At which biaxial strain in the (001) plane does AlGa2P3 (I-4m2) have a band gap of 1.26 eV? A deviation of up to 0.02 eV is accepted. The search uses PBEsol calculations run in VASP 6.6.1. Runs are possible only at the following settings: 0, +1, +2 and +3 %.

The first run is made at +3 %. It gives 1.12 eV. Run 1 used the outermost setting. The value was below the target. Settings past this end do not exist. The search therefore continues inward with +1 %. This run gives 1.38 eV. By a straight line through the last two points, the target lies near +1.9 %. +2 % is the nearest setting available. It yields 1.25 eV. This lies within the tolerance. The search ends after three runs.

Every run described above appears in the next table. The order matches the order of the calculations.

```
strain (%)  band gap (eV)
3                    1.12
1                    1.38
2                    1.25
```